We have 15 crystals that contain yttrium and want one with a density of 6.297 g/cm³, within 0.100 g/cm³. The density is calculated for one candidate at a time, with PET-OMAD-S using UPET. Each candidate's mean atomic mass is known in advance. The values are as follows.

| candidate | structure | mean atomic mass (u) |
|---|---|---|
| Y2Sc2AlN5 | C2/m | 36.5 |
| Y6ScAlN8 | R-3m | 44.8 |
| YInN2 | C2/m | 57.9 |
| Na3LuY2S6 | C2/m | 51.2 |
| YSc4Al2N7 | R3m | 30.1 |
| YScGaAu | F-43m | 100.1 |
| KYPdO3 | Imm2 | 47.1 |
| Y3ScAg4 | Im-3m | 92.9 |
| YSc6GaN8 | C2 | 33.8 |
| YTaO4 | C2/m | 55.6 |
| LuYBiAs | R3m | 136.9 |
| YScGa2N4 | P4/mmm | 41.2 |
| YNbBe2Ge2 | P-3m1 | 57.5 |
| Y2Sc5N7 | R-3m | 35.8 |
| LaY | P4/mmm | 113.9 |

For crystals that contain yttrium, a higher mean atomic mass has mostly gone together with a higher density in earlier results. We use this to decide which candidate to try.

First we calculate Y6ScAlN8 and obtain 5.671 g/cm³. As the value falls short of the target, a crystal with a higher mean atomic mass is chosen next. This is YInN2, at 57.9 u, and the result is 7.129 g/cm³. A straight line through the last two results puts the target at a mean atomic mass of about 50.4 u. Of the remaining candidates, Na3LuY2S6 comes nearest, with 51.2 u, and gives 3.896 g/cm³. Joining the last two results with a straight line points to a mean atomic mass near 56.2 u. The closest remaining candidate is YTaO4, at 55.6 u, which yields 6.122 g/cm³. Below the target: a higher mean atomic mass is needed, and YNbBe2Ge2, at 57.5 u, gives 6.289 g/cm³. This crystal therefore meets the target, and the search stops after five runs.